The task is to find the strain along [001] under uniaxial stress at which TiW (Cmmm) has a density of 11.935 g/cm³, to within 0.007 g/cm³. The calculations use PET-MAD-S 1.6 in UPET. Only 0, +1.2, +2.4 and +3.6 % can be chosen as settings for a run.

We start at +3.6 % and obtain 11.809 g/cm³. The value so far is too low. Since stretching a crystal usually lowers its density, the next run uses +2.4 %, which gives 11.850 g/cm³. A linear estimate from the last two runs puts the target near -0.1 %. We run at 0 %, the closest available setting, and get 11.939 g/cm³. That is within the tolerance, and the search ends here.